**CsRb2ScF6 (I4/m): the biaxial strain in the (110) plane for a given band gap**

The task is to find the biaxial strain in the (110) plane at which CsRb2ScF6 (I4/m) has a band gap of 6.657 eV, within 0.010 eV. The calculations use LAK in VASP 6.6.1. All calculations start from structures relaxed with r2SCAN. The available settings are limited to -2.4, -1.2, 0, +1.2 and +2.4 %.

The search starts at 0 %. The result is 6.527 eV. The value is below the target. With one point the direction is unknown. A second run at -2.4 % gives 6.652 eV. This meets the target of 6.657 eV. The search took two runs.